# Searching crystals that contain aluminium for a given band gap

Target: a band gap of 3.147 eV, within 0.200 eV. Candidates: 14 crystals that contain aluminium. Each is calculated in turn with PBEsol, using Quantum ESPRESSO 7.5.

For all candidates, the mean atomic mass is already available:

```
candidate,mean atomic mass (u)
AlPbP (P3m1),88
KTi2AlO6 (Amm2),26
YSc2Al3N6 (P3m1),29
Sc3Al4GaO12 (R3),25
Sc3Al3Ga2N8 (Pm),29
AlGa5As2N4 (P3m1),48
Mg2Sc2AlGaO8 (Pm),26
MnAlIn2O6 (P-6m2),41
Al2Ga2SbN3 (Cm),45
YAlGaInN4 (Cm),45
LaAlO3 (R-3c),43
AlGa2BN4 (P3m1),29
AlGa7N8 (Cm),39
AlGa3In4As4P4 (P1),70
```

In earlier results for crystals that contain aluminium, mean atomic masses and band gaps mostly move in opposite directions. A higher mean atomic mass thus suggests a smaller band gap.

The first candidate is AlGa3In4As4P4. Its band gap comes out as 0.513 eV. Too low, so next a crystal with a lower mean atomic mass: MnAlIn2O6, at 41 u. It gives 0.000 eV. MnAlIn2O6 moved the result away from the target, against the rule of thumb. So mean atomic mass is not all that counts. The search continues. Since the value is too low, the next candidate has a lower mean atomic mass: Sc3Al4GaO12, with 25 u. Result: 4.616 eV. Since the value is too high, the next candidate has a higher mean atomic mass: AlGa7N8, with 39 u. Result: 2.126 eV. To raise the result, the next crystal has a lower mean atomic mass: YSc2Al3N6, 29 u, giving 0.207 eV. Against the rule of thumb, the result for YSc2Al3N6 lies further from the target. Mean atomic mass alone does not decide the outcome, and the search goes on. To raise the result, the next crystal has a lower mean atomic mass: KTi2AlO6, 26 u, giving 3.056 eV. This crystal meets the target 3.147 eV, and the search ends.